### Finding the strain along [11-20] under uniaxial stress at which HgSiPN (P3m1) reaches a chosen volume per atom

This part asks at which strain along [11-20] under uniaxial stress the volume per atom of HgSiPN (P3m1) comes to 17.82 Å³, with a tolerance of 0.01 Å³. To answer this, calculations were run with PBE in VASP 6.6.1. It should be kept in mind that runs are possible only at -1.5, -0.75, 0, +0.75 and +1.5 %.

The first run, at 0 %, gives 17.75 Å³.

The current result is too low. From physics it is known that stretching a crystal usually gives it more volume. Following this, the next run used +0.75 % and gave 17.82 Å³. This meets the target of 17.82 Å³ within the tolerance, and the search ends.